**Screening crystals of space group C2 by effective hole mass**

Sought is a crystal among 13 crystals of space group C2 whose effective hole mass lies within 0.100 mₑ of 3.326 mₑ. Calculations use PBEsol in the unnamed code, one candidate after another. From earlier calculations, the candidates have the band gaps shown in the table.

```
candidate    band gap (eV)
AlGaP2S8              1.82
Al2Cu2SeS3            1.49
ZnSi2SnO7             3.07
SiGe2SnO8             2.93
GeSn3S8               1.86
NaLi3H8N4             2.59
Cd3Cu2Sn3O8           0.39
Al2Ag2SeS3            1.62
Al2Au2SeS3            1.59
Zn3SiGe2P6            0.32
Na3LiH8N4             2.04
Mg2Ge2AsP3            1.24
Si5Ge6Sn              0.40
```

Earlier results for crystals of space group C2 show that those with a larger band gap mostly have a larger effective hole mass. This guides the choice of the next candidate.

1. Starting with Si5Ge6Sn, the result is 0.131 mₑ.
2. The result lies below the target, so SiGe2SnO8, whose band gap is larger at 2.93 eV, is tried. It gives 3.345 mₑ.

The search therefore ends here, after two runs, with the crystal that reaches 3.326 mₑ.